Target: a band gap of 4.164 eV for HfSi4GeN8 (Pm), within 0.006 eV, to be reached by adjusting the strain along [010] under uniaxial stress. Runs use HSE06@PBE in GPAW 26.7.0. Relaxation was done separately, with PBEsol, ahead of these calculations. Possible settings: 0, +0.75, +1.5 and +2.25 % only.

A first calculation at +1.5 % yields 4.122 eV.

This falls short, and the right direction is not yet known. A second run at +0.75 % gives 4.161 eV. This is within the tolerance, so the search ends.